The goal is a crystal with a Sommerfeld coefficient of 1.15 mJ/(K²·mol of atoms). A deviation of up to 0.08 mJ/(K²·mol of atoms) is accepted. There are 11 crystals of space group R32 to choose from. We calculate them one by one with PBEsol+DMFT in w2dynamics. All structures were first relaxed with r2SCAN. The calculations here used those structures. The calculations assume a paramagnet at 600 K. The maximum instantaneous d-shell moment of each candidate is known from earlier calculations. The values are listed below.

| candidate | max. instantaneous moment of a d shell (μB) |
|---|---|
| InPd5 | 0.688 |
| Al5Mo | 1.722 |
| Ta2VN3 | 1.642 |
| Nb3Al2Mo3 | 1.769 |
| TaV2N3 | 1.667 |
| TaMo2N3 | 1.684 |
| Ba6Ni5S15 | 1.079 |
| VMo2N3 | 1.711 |
| Pd3Se2 | 0.828 |
| Al2Ru3Mo3 | 1.759 |
| TiAl5 | 1.702 |

Among crystals of space group R32, earlier results link a larger maximum instantaneous d-shell moment to a larger Sommerfeld coefficient in most cases. This guides the search. We start with Nb3Al2Mo3. The calculated Sommerfeld coefficient is 2.65 mJ/(K²·mol of atoms). Too high. The next candidate should have a smaller maximum instantaneous d-shell moment. Ba6Ni5S15, at 1.079 μB, gives 1.84 mJ/(K²·mol of atoms). This is too high. So a crystal with a smaller maximum instantaneous d-shell moment is next: InPd5, with a maximum instantaneous d-shell moment of 0.688 μB. It gives 1.11 mJ/(K²·mol of atoms). This crystal meets the target of 1.15 mJ/(K²·mol of atoms). No more candidates need testing.